This search varies the biaxial strain in the (0001) plane for BN (P6_3/mmc). The target band gap is 6.246 eV, within 0.020 eV. Each run is a calculation with GLLB-SC in GPAW. The structures used here come from a relaxation with rev-vdW-DF2. That step came first. Runs are possible only at -2, -1, 0, +1 and +2 %.

The search starts at -2 %. The result is 6.542 eV.

The value from the first run is too high. That run used an extreme setting, so only one direction is left. We take 0 % next. The result is 6.347 eV.

Drawing a straight line through the last two results points to about +1.0 %. The next run is at +1 %, the nearest possible. It gives 6.257 eV.

At +1 %, the result is 6.257 eV. The target is met after three runs.

All runs described above are given below, in order.

```
strain (%)  band gap (eV)
-2                  6.542
0                   6.347
1                   6.257
```